Search among 12 crystals that contain rhodium for a formation energy of -0.719 eV/atom, tolerance 0.070 eV/atom. Each candidate run separately with PBE+U in VASP. Volume per atom of the candidates, from earlier calculations:

| candidate | volume per atom (Å³) |
|---|---|
| EuRh4B (P6/mmm) | 15.8 |
| GdRhC2 (P4_1) | 14.2 |
| GdRh4B4 (P4_2/nmc) | 11.9 |
| Gd3Rh5B2 (P4/mbm) | 16.2 |
| Eu3Zn10Rh (Pmmm) | 21.5 |
| Eu2LuRh2Si3 (Cmcm) | 21.3 |
| Gd2Zn2CuRh (Pnma) | 19.5 |
| FeAgRhF6 (P4_2nm) | 14.1 |
| Gd10Cd3Rh (P6_3/mmc) | 29.5 |
| Gd2ErRh13C2 (P6/mmm) | 15.8 |
| LiCrRhO4 (Imma) | 10.9 |
| Mn3RhO6 (P2_1/c) | 10.8 |

For crystals that contain rhodium, a larger volume per atom mostly goes with a higher formation energy. That is from earlier results. We use it to pick the next candidate.

Started with FeAgRhF6. Got -1.944 eV/atom. Under target, so larger volume per atom next. Candidate Eu2LuRh2Si3, volume per atom 21.3 Å³. Result: -0.736 eV/atom. This is the crystal we were looking for. The search ends.